This record asks which of 12 crystals that contain hafnium has a mean nearest-neighbour distance of 2.54 Å, to within 0.02 Å. The mean nearest-neighbour distance is calculated for one candidate at a time with r2SCAN in VASP. Each candidate's mean atomic mass, known in advance, is as follows.

\begin{tabular}{lr}
\hline
candidate & mean atomic mass (u) \\
\hline
Hf5TiC2N4 (C2/m) & 85.0 \\
ZrHfTaNbO8 (Cmm2) & 56.0 \\
Zr3HfO8 (Amm2) & 48.3 \\
Hf5Ge3 (P6\_3/mcm) & 138.8 \\
HfVW2Si4 (Pmm2) & 88.7 \\
Hf2TiSnPb4O12 (I4mm) & 77.2 \\
Zr2HfTiSi8 (Amm2) & 52.8 \\
Sr3HfTaNbO9 (Amm2) & 57.3 \\
Hf3NbN4 (R-3m) & 85.6 \\
ZrHf5C6 (C2/m) & 88.0 \\
ZrHf2SiO8 (I-4m2) & 50.4 \\
HfSnPb2O6 (P4mm) & 80.8 \\
\hline
\end{tabular}

Earlier work on crystals that contain hafnium suggests that their mean atomic masses and mean nearest-neighbour distances mostly rise together, a higher mean atomic mass going with a larger mean nearest-neighbour distance. That guided the selection here.

1. The first candidate is ZrHf2SiO8, with a mean nearest-neighbour distance of 1.84 Å.
2. To bring the value up, a candidate with a higher mean atomic mass is needed. Hf5Ge3, whose mean atomic mass is 138.8 u, gives 2.73 Å.
3. The value is above the target, so HfVW2Si4 is chosen for its lower mean atomic mass of 88.7 u. Its result is 2.55 Å.

This crystal meets the target within the tolerance, and the search finished after three runs.